We are given 12 crystals that contain tellurium and need one with a bulk modulus of 74 GPa, to within 1 GPa. Candidates are calculated one by one using Stillinger-Weber in LAMMPS 22 Jul 2025. Here are the candidates together with their volume per atom, taken from earlier calculations.

| candidate | structure | volume per atom (Å³) |
|---|---|---|
| Zn6TeSe5 | P3m1 | 23.8 |
| Zn2CdHgTe4 | Cm | 31.0 |
| Cd4Hg2Te3Se3 | P3m1 | 30.7 |
| Cd4TeSe3 | P3m1 | 29.2 |
| Zn2CdTe2Se | P3m1 | 28.0 |
| Cd3Hg2Te3Se2 | R3m | 31.4 |
| Cd2HgTe3 | P3m1 | 33.9 |
| Zn2Cd3HgTe6 | P1 | 32.0 |
| Zn2Cd3Te3S2 | R3m | 27.5 |
| Zn2Hg3Te5 | Imm2 | 31.4 |
| Zn6Te4SeS | C2 | 26.0 |
| Zn4TeSe2S | Pm | 23.6 |

For crystals that contain tellurium, a larger volume per atom mostly goes with a lower bulk modulus, as earlier results show. We use this to choose. We begin with Cd4TeSe3 and obtain 50 GPa. As the value falls short of the target, the next candidate should have a smaller volume per atom. This is Zn4TeSe2S, at 23.6 Å³, which gives 79 GPa. A straight line through the last two results puts the target at a volume per atom of about 24.6 Å³. Of the remaining candidates, Zn6TeSe5 (23.8 Å³) comes nearest and gives 73 GPa. That result matches the target of 74 GPa, and the search stops after three runs.